### A target electronic permittivity: choosing among crystals that contain silicon

The task: among 12 crystals that contain silicon, find one with an electronic permittivity of 10.235, within 0.300. Each candidate takes an LDA calculation in VASP, run one after another. All structures had first been relaxed with a separate method, r2SCAN. From earlier calculations we already know the band gap for each candidate:

| candidate | structure | band gap (eV) |
|---|---|---|
| MgCdSi2P4 | I-4 | 1.4 |
| SiC | wurtzite | 2.1 |
| HfSiO4 | I4_1/amd | 5.3 |
| Ca2SiGeO6 | Fm-3m | 2.1 |
| CaSiP2 | I-42d | 1.2 |
| Th2SiGeO8 | I-4m2 | 4.3 |
| SiO2 | P3_221 | 5.7 |
| Hf3SiO8 | Immm | 2.6 |
| HfZn2SiO6 | R3 | 3.4 |
| SiO2 | I-42d | 5.7 |
| Si3N4 | P6_3/m | 4.2 |
| SiC2N4 | Pn-3m | 4.2 |

Among crystals that contain silicon, a larger band gap mostly goes with a lower electronic permittivity, according to earlier results. This helps us choose. We start with Ca2SiGeO6. Its electronic permittivity comes out as 4.020. Since the value is too low, the next candidate has a smaller band gap: CaSiP2 with 1.2 eV, giving 10.092. That is close enough to the target of 10.235, so this crystal is the answer.